At which pressure does the volume per atom of Cu2ZnSnS4 (I-4) come to 18.22 Å³, within 0.10 Å³? Calculations with r2SCAN in VASP 6.6.1 answer the question. The data set contains runs at 0, 4, 8 and 16 GPa only.

The first run, at 0 GPa, gives 19.81 Å³. Because the value is too high and pressure lowers the volume per atom, the search chooses 4 GPa next. That run returns 18.92 Å³. Drawing a straight line through the last two results, we expect the target at about 7.1 GPa. The run at 8 GPa, the nearest option, yields 18.20 Å³. This lies within the tolerance, so the search stops.

All runs mentioned above appear in the table below, from first to last.

| pressure (GPa) | volume per atom (Å³) |
|---|---|
| 0 | 19.81 |
| 4 | 18.92 |
| 8 | 18.20 |